# Biaxial strain in the (001) plane and the minimum direct gap of Ga3InO6 (Cm)

The task for Ga3InO6 (Cm) is to find the biaxial strain in the (001) plane that brings its minimum direct gap to 3.09 eV, within 0.04 eV, using HSE06@PBE calculations in GPAW. The geometries used here come from an earlier relaxation with PBE. Runs can be done at 0, +1.5, +3 and +4.5 % only.

First run at 0 %: 3.32 eV. With the starting run at the edge of the range and its value too high, all remaining candidates lie on one side. Result for +3 %: 2.83 eV. The target should fall at about +1.4 %, going by a straight line through the last two runs. +1.5 % is the nearest available choice and gives 3.09 eV. This meets the tolerance. Search finished.